# Finding a crystal among crystals that contain carbon that has the wanted formation energy

Which of these 9 crystals that contain carbon has a formation energy of 0.662 eV/atom, within 0.060 eV/atom? The formation energy is calculated with PET-OMAD-S in UPET, one candidate at a time. Earlier calculations have already provided the volume per atom for all candidates. They are:

```
candidate   structure  volume per atom (Å³)
Ti3MoSi2C6         C2                12.013
ZnAl3C3           R3m                11.675
Si4Ge4SnC         R3m                20.092
Zr2Hf2C3N      I4/mmm                12.247
Ti2VCN2          P3m1                 9.148
Nb4CN3           R-3m                10.699
GeSn2Pb4C       P-4m2                30.911
NbVC2            Imma                 9.959
Si3C             P3m1                14.499
```

Since earlier results for crystals that contain carbon show a larger volume per atom mostly going with a higher formation energy, the search follows that pattern when choosing candidates.

A first calculation for Zr2Hf2C3N gives a formation energy of -1.275 eV/atom. Too low. We move to a larger volume per atom and try GeSn2Pb4C (30.911 Å³), which gives 0.657 eV/atom. This crystal is the one we were after, and the search ends.